Among 9 crystals of space group Pmm2, we look for a Debye temperature of 529.6 K, within 10.0 K. Calculations with r2SCAN in the unnamed code test the candidates one after another.

The mean nearest-neighbour distance of every candidate is known from earlier calculations. Here they are.

| candidate | mean nearest-neighbour distance (Å) |
|---|---|
| InCuSeS | 2.39 |
| ZnCdSeS | 2.44 |
| InAgTeSe | 2.68 |
| Si7Sn | 2.38 |
| Al5InAs6 | 2.47 |
| GaIn5N6 | 2.09 |
| TaMoC2 | 2.21 |
| AgIrWMo | 2.75 |
| TaMoN2 | 2.19 |

Among crystals of space group Pmm2, a larger mean nearest-neighbour distance mostly goes with a lower Debye temperature. Earlier results show this. We use it to pick the next candidate.

We start with TaMoN2. The result is 613.4 K. That is too high. So a crystal with a larger mean nearest-neighbour distance comes next: Si7Sn, whose mean nearest-neighbour distance is 2.38 Å. It gives 527.4 K. It meets the tolerance. This crystal is the answer, found after two runs.